# Control of the density of Cu3Au7 (C2) through the biaxial strain in the (100) plane

Using PBE in GPAW, we searched for the biaxial strain in the (100) plane at which Cu3Au7 (C2) has a density of 15.81 g/cm³, within 0.02 g/cm³. Only -3, -1.5, 0, +1.5 and +3 % are available as settings for the runs.

A first calculation at −1.5 % yields 15.72 g/cm³. It is known that stretching a crystal usually lowers its density. The result so far was too low, so the next setting was −3 %. This gave 15.81 g/cm³. This meets the target within the tolerance. The search required two runs.